This section determines the shear strain between [110] and [001] required for Rh (fcc) to reach a Fermi velocity of 6.24 ×10⁵ m/s within 0.01 ×10⁵ m/s. All runs were performed in the unnamed code at the PBEsol level. Runs can be carried out at 0, +2.25, +4.5 and +6.75 % and at no other settings.

The first setting tested was +6.75 %, giving 5.97 ×10⁵ m/s. The first run was made at the extreme end of the available settings, and its result was too low. Only settings on one side therefore remain, and +2.25 % was taken next. It gave 6.19 ×10⁵ m/s.

Since the target was approached but not reached, the setting was taken further to 0 %, where 6.24 ×10⁵ m/s was obtained. With this result inside the tolerance, the search was concluded after three runs.